### Finding the biaxial strain in the (001) plane that gives Cs2NiBrCl5 (I4mm) a chosen density

The question here is which biaxial strain in the (001) plane brings the density of Cs2NiBrCl5 (I4mm) to 3.37 g/cm³, with a tolerance of 0.01 g/cm³. The runs were done with PET-OMat-S in UPET. Only the settings -1.2, 0, +1.2 and +2.4 % are available for runs.

We start at 0 % and obtain 3.33 g/cm³.

The current result is too low. We know that stretching a crystal usually lowers its density, so we move to -1.2 %, and the value there is 3.37 g/cm³.

This is within the tolerance, so the search ends here.